Finding the share of Ca replaced by Mg that gives Ca4LiB3N6 (Im-3m) a set density

At which share of Ca replaced by Mg does the density of Ca4LiB3N6 (Im-3m) come to 2.701 g/cm³, within 0.004 g/cm³? We find out with PBEsol in Quantum ESPRESSO 7.5. We can run the calculation only at 0, 25, 50, 75 and 100 %.

We begin with 50 %. This gives 2.674 g/cm³.

The value is too low. One run does not show which way to go, so we try 25 %. It gives 2.692 g/cm³.

The change helps, but too little. The next run goes further, to 0 %, and yields 2.701 g/cm³.

The result is within the tolerance, so no further run is needed.